## Tuning the volume per atom of Na2ZnSiO4 (Pc) by biaxial strain in the (001) plane

The aim is to find the biaxial strain in the (001) plane at which Na2ZnSiO4 (Pc) has a volume per atom of 12.59 Å³, to within 0.03 Å³. Calculations were carried out with r2SCAN in VASP 6.6.1. Results can be obtained at -2.4, -1.2, 0, +1.2 and +2.4 %, but not at intermediate or further settings.

At 0 %, the initial calculation yields 12.46 Å³. The result up to this point is too low. Given that stretching a crystal usually gives it more volume, the setting +2.4 % is taken next, and it gives 12.71 Å³. From a linear estimate based on the last two runs, about +1.2 % is expected to give the target. The calculation is therefore run at +1.2 % and returns 12.58 Å³. The tolerance is satisfied with this run, which concludes the search after three runs.